Our goal is a crystal with a longitudinal speed of sound of 6.2 km/s, within 0.1 km/s, among 9 crystals of space group Pmma that contain nickel. With PET-OMat-S in UPET, we calculate one candidate at a time until we find one. The table below lists the mean nearest-neighbour distance of every candidate, taken from earlier calculations.

```
candidate	mean nearest-neighbour distance (Å)
FeNi2Au	2.481
Ni3PdSiGe	2.386
CoNiAs2	2.409
FeCoNi2	2.482
HfNiSi2	2.450
Ni3AuSn4	2.610
MnFe2Ni3	2.514
CoNiP2	2.295
FeNi2Pt	2.501
```

We can guide the search with a trend seen in earlier results for crystals of space group Pmma that contain nickel: where the mean nearest-neighbour distance is larger, the longitudinal speed of sound is mostly lower.

We begin the search with CoNiAs2, obtaining a longitudinal speed of sound of 5.2 km/s. That falls short of the target, so we move to CoNiP2, which has a smaller mean nearest-neighbour distance of 2.295 Å. The calculation gives 6.7 km/s. The result lies above the target. Following the rule of thumb, we pick a crystal whose mean nearest-neighbour distance is larger, namely Ni3PdSiGe (2.386 Å), and obtain 5.4 km/s. The results collected so far, read together with the rule behind the search, place the mean nearest-neighbour distance of the wanted crystal between 2.295 Å and 2.386 Å. Since no candidate that remains untried has a mean nearest-neighbour distance in that interval, the search stops here. The nearest value came from CoNiP2, which gave 6.7 km/s.